Task: find the strain along [11-20] under uniaxial stress that gave GaP (wurtzite) a minimum direct gap of 1.285 eV, to within 0.006 eV. The calculations were done with vdW-DF-C09 in SIESTA. Only -1.2, 0, +1.2 and +2.4 % were open to calculation, so the answer had to be chosen from among these values.

At 0 %, the first calculation gave 1.270 eV. Too low, but one run alone did not reveal which way to move. A run at +2.4 % followed and gave 1.027 eV.

The last step went the wrong way, so the next run was made on the other side, at -1.2 %. It gave 1.286 eV. The result was close enough to 1.285 eV, within the tolerance, and the search stopped here.